### Target work function within films that contain palladium

Goal: find which of 10 films that contain palladium has a work function of 4.529 eV, within 0.040 eV. We calculate the work function one candidate at a time with PBEsol in GPAW 26.7.0. The table below gives the mean nearest-neighbour distance of each candidate, taken from earlier calculations.

| candidate | crystal structure | film | mean nearest-neighbour distance (Å) |
|---|---|---|---|
| AuPdSn2(11-20) | P-3m1 | 8.3 Å | 2.6996 |
| PdGe(010) | Pnma | 5.4 Å | 2.4555 |
| BaPd2As2(100) | I4/mmm | 6.7 Å | 2.6474 |
| AuPdSn8(010) | C222 | 5.8 Å | 2.7506 |
| PdPtSi2(100) | Pmn2_1 | 5.3 Å | 2.3873 |
| Pd2SiGe(100) | Pmn2_1 | 6.9 Å | 2.4092 |
| Lu2InPd2(100) | – | 8 Å, Lu at the surface | 2.7916 |
| SrGa2CdPd(110) | P4/nmm | 6.6 Å | 2.6888 |
| FePdSi4(11-20) | R-3m | 3.8 Å | 2.3144 |
| NiPdSiGe(010) | P2_1/m | 6.9 Å | 2.3015 |

Earlier work on films that contain palladium suggests a rule of thumb: where the mean nearest-neighbour distance is larger, the work function is mostly smaller. We follow it here.

Starting with SrGa2CdPd(110): 3.624 eV.

That falls short. Trying a smaller mean nearest-neighbour distance with FePdSi4(11-20) (2.3144 Å) gives 4.766 eV.

From a straight line through the last two results, we'd want a mean nearest-neighbour distance near 2.3921 Å. PdPtSi2(100) comes nearest (2.3873 Å) and gives 4.748 eV.

Since the value exceeds the target, the next candidate is PdGe(010), whose mean nearest-neighbour distance is larger at 2.4555 Å. Its result is 4.499 eV.

That matches 4.529 eV within the tolerance, so this is our crystal.